Among 10 films that contain sodium, an ionisation energy of 5.694 eV, within 0.100 eV, is sought. Each candidate is calculated in turn with PBE in CP2K 2026.2.

The table gives the band gap of every candidate from earlier calculations.

```
candidate           crystal structure                    film  band gap (eV)
Na2ZnGeO4(010)                   C2/m                   6.1 Å          2.368
NaLiCl2(110)                        –  7 Å, Na at the surface          4.515
KNa2AuO2(001)                    Pnnm                   4.0 Å          1.427
Na2La2Sb2O(100)                  Imm2                   9.4 Å          0.345
NaSrP(10-10)                    P-62m                  20.0 Å          0.626
NaAgBrCl(11-20)                   R3m                   6.2 Å          2.539
Na2TaNbO6(11-20)                  R-3                   5.5 Å          3.515
Na3P(0001)                   P6_3/mmc                  13.3 Å          0.462
Cs3Na6B3Se2O7(100)                  –  9 Å, Se at the surface          1.615
NaH(001)                    rock salt                   7.2 Å          3.354
```

Within films that contain sodium, earlier results show band gap and ionisation energy mostly rising together, a larger band gap with a higher ionisation energy. This guides the search. Starting with NaH(001) gives an ionisation energy of 4.177 eV. The value lies below the target, so NaLiCl2(110) is chosen for its larger band gap, 4.515 eV. It yields 6.040 eV. Too high. Next is a crystal with a smaller band gap: Na2TaNbO6(11-20), at 3.515 eV. It gives 5.970 eV. After three runs, no crystal was found. The results so far and the guiding rule place the band gap of the wanted crystal between 3.354 eV and 3.515 eV. None of the remaining candidates lies in this interval. The nearest value was that of Na2TaNbO6(11-20), 5.970 eV.